Screening films that contain tin for a specified surface energy

Sought: one of 11 films that contain tin with a surface energy of 0.29 J/m², within 0.05 J/m². Candidates are calculated one at a time with MACE-MPA-0 in MACE 0.3.16. The mean nearest-neighbour distance of each candidate, known from earlier calculations, is listed below.

<table>
<tr><th>candidate</th><th>crystal structure</th><th>film</th><th>mean nearest-neighbour distance (Å)</th></tr>
<tr><td>Cd2SnPb2S5(11-20)</td><td>R3m</td><td>8.0 Å</td><td>2.62</td></tr>
<tr><td>TiFe2Sn(110)</td><td>Heusler</td><td>8.4 Å</td><td>2.57</td></tr>
<tr><td>Mg3SnPb2Se6(010)</td><td>C2/m</td><td>18.5 Å</td><td>2.78</td></tr>
<tr><td>Hf2CoAuSn2(11-20)</td><td>R3m</td><td>6.6 Å</td><td>2.61</td></tr>
<tr><td>NiCu2Sn(100)</td><td>Ama2</td><td>6.5 Å</td><td>2.60</td></tr>
<tr><td>CuAg2Sn(100)</td><td>Pmn2_1</td><td>4.6 Å</td><td>2.77</td></tr>
<tr><td>SnBi(001)</td><td>Cmce</td><td>9.7 Å</td><td>3.13</td></tr>
<tr><td>Cu3Sn(0001)</td><td>P6_3/mmc</td><td>6.5 Å</td><td>2.65</td></tr>
<tr><td>ZrSnTe(100)</td><td>P4/nmm</td><td>8.2 Å</td><td>2.94</td></tr>
<tr><td>AuSn4(001)</td><td>Ccce</td><td>9.7 Å</td><td>2.82</td></tr>
<tr><td>InNiAuSn(11-20)</td><td>P3m1</td><td>6.3 Å</td><td>2.61</td></tr>
</table>

Earlier results for films that contain tin show that a larger mean nearest-neighbour distance mostly goes with a lower surface energy. This guides the choice of candidates.

For CuAg2Sn(100), the first candidate, the surface energy is 0.58 J/m².

This is too high, so the next candidate has a larger mean nearest-neighbour distance: AuSn4(001), with 2.82 Å. It gives 0.39 J/m².

The value lies above the target, so ZrSnTe(100) is chosen for its larger mean nearest-neighbour distance, 2.94 Å. It yields 0.75 J/m².

The rule of thumb fails for ZrSnTe(100), whose result lies further from the target. The mean nearest-neighbour distance is not the only factor. To bring the value down, the next candidate is SnBi(001), with a larger mean nearest-neighbour distance, namely 3.13 Å. Its result is 0.26 J/m².

This meets the target within the tolerance, so the search ends here with this crystal.